## Finding the pressure at which Al5GaAs3P3 (P3m1) has the required lattice parameter c

For Al5GaAs3P3 (P3m1), the pressure that gives a lattice parameter c of 18.982 Å, within 0.020 Å, is sought here with GFN1-xTB in tblite 0.8.0. The accessible settings are limited to 0, 1, 2 and 4 GPa, and no intermediate values can be run.

At 0 GPa, the first run gives 19.305 Å.

So far the result is too high, and pressure usually shortens the lattice parameters. This points to 1 GPa as the next setting, which yields 19.212 Å.

The last two runs, joined by a straight line, put the target near 3.5 GPa. 4 GPa is the closest available setting and gives 18.972 Å.

That result lies within the tolerance, so the search stops here after three runs.

Listed in the following table are all runs, in the order they were made.

| pressure (GPa) | c (Å) |
|---|---|
| 0 | 19.305 |
| 1 | 19.212 |
| 4 | 18.972 |